Here is the search for a maximum zone-centre phonon frequency without LO shift of 417.39 cm⁻¹, within 7.00 cm⁻¹, among 9 crystals of space group I-4m2 that contain phosphorus. Each candidate was calculated in turn with LDA in GPAW.

Earlier calculations already give the bulk modulus of every candidate, listed below.

| candidate | bulk modulus (GPa) |
|---|---|
| Al2BAs2P | 97 |
| Al2InAs2P | 75 |
| In2BAsP2 | 86 |
| In3As2P | 64 |
| Al2GaAs2P | 81 |
| AlIn2AsP2 | 74 |
| AlGa2SbP2 | 78 |
| AlGa2P2N | 115 |
| AlGa2AsP2 | 86 |

Among crystals of space group I-4m2 that contain phosphorus, a higher bulk modulus has mostly gone with a higher maximum zone-centre phonon frequency without LO shift in earlier results. That steered which candidate I picked next. In3As2P came first and gave 304.76 cm⁻¹. With the result too low, Al2GaAs2P came next because of its higher bulk modulus (81 GPa). It gave 420.26 cm⁻¹. The target is met by Al2GaAs2P, with 420.26 cm⁻¹, and the search needed two runs.